The aim here is to find the biaxial strain in the (001) plane at which CsO (Immm) attains a density of 4.54 g/cm³, to within 0.01 g/cm³. The answer comes from calculations with PET-MAD-S 1.6, run in UPET 0.3.1. Calculations are available only at the following settings: -1.2, 0, +1.2 and +2.4 %.

The search begins at 0 %, where the result is 4.71 g/cm³.

It is well established that stretching a crystal usually lowers its density. As the current result was too high, the setting +2.4 % was the sensible next choice, and it returned 4.54 g/cm³. The value is acceptably close to 4.54 g/cm³, and no further runs are required.